Target: a density of 7.471 g/cm³ for Ge2BiSbTe5 (R3m), tolerance 0.040 g/cm³. Variable: pressure. Calculations: rev-vdW-DF2 in VASP. Runs are available only at the following settings: 0, 1.5, 3 and 6 GPa.

The first run, at 0 GPa, gives 6.575 g/cm³. Status: too low. Because pressure raises the density, the search moves to 1.5 GPa, which yields 6.846 g/cm³. A straight line through the last two runs reaches the target at about 5.0 GPa. The nearest available setting is 6 GPa, which gives 7.469 g/cm³. The result meets the target of 7.471 g/cm³ within tolerance. The search ends after three runs.